# Finding the biaxial strain in the (001) plane that gives Nb3WO8 (P2/m) the wanted strain normal to the plane

At which biaxial strain in the (001) plane does the strain normal to the plane of Nb3WO8 (P2/m) reach −2.0 %, within 0.3 %? To answer this, we ran r2SCAN calculations in VASP 6.6.1. Keep in mind that results exist only at -2, -1, +1 and +2 %.

We start at −2 %, which gives 2.2 %. So far the result is too high. We know that a crystal that is stretched in a plane usually gets thinner across it, so the search moves to −1 %. That run gives 1.1 %. Drawing a straight line through the last two results puts the target near +1.8 %. The nearest setting we can use is +2 %, with a result of −2.5 %. Since the target falls between the values at −1 % and +2 %, we try +1 %, which lies between the two, and get −1.2 %. The results for +1 % and +2 % bracket the target of −2.0 %, and there is no setting between them. Neither is within the tolerance, so the search stops without a match. The nearest result is −2.5 %, from +2 %. Connecting the two results by a straight line, the target is met at about +1.6 %.